Which of these 9 films that contain arsenic has a band gap of 0.799 eV, within 0.070 eV? We find out by calculating one candidate after another with PBEsol in VASP 6.6.1. Here is the mean nearest-neighbour distance of each candidate, known from earlier calculations:

\begin{tabular}{lrrr}
\hline
candidate & crystal structure & film & mean nearest-neighbour distance (Å) \\
\hline
Ga4CdAs4S(11-20) & R3m & 8.0 Å & 2.41 \\
GaInAs2(100) & Pmn2\_1 & 16.5 Å & 2.49 \\
LiFeAs(100) & P4/nmm & 3.7 Å & 2.40 \\
Ga3AsP2(100) & Cmc2\_1 & 5.8 Å & 2.34 \\
AlIn4AsP4(11-20) & R3m & 4.1 Å & 2.44 \\
Al2SbAs(11-20) & R3m & 8.4 Å & 2.50 \\
Al5As3P2(100) & I-4m2 & 4.0 Å & 2.35 \\
Ga2In2As3P(010) & Cm & 10.3 Å & 2.45 \\
NbSiAs(100) & – & 10 Å, As at the surface & 2.56 \\
\hline
\end{tabular}

For films that contain arsenic, earlier results point one way: a larger mean nearest-neighbour distance mostly comes with a smaller band gap. The choice of candidate follows this. We start with Al5As3P2(100), which gives 1.902 eV. Too high. So next a crystal with a larger mean nearest-neighbour distance: Ga2In2As3P(010), whose mean nearest-neighbour distance is 2.45 Å. It gives 0.766 eV. That matches the target of 0.799 eV, so this crystal is the one, found after two runs.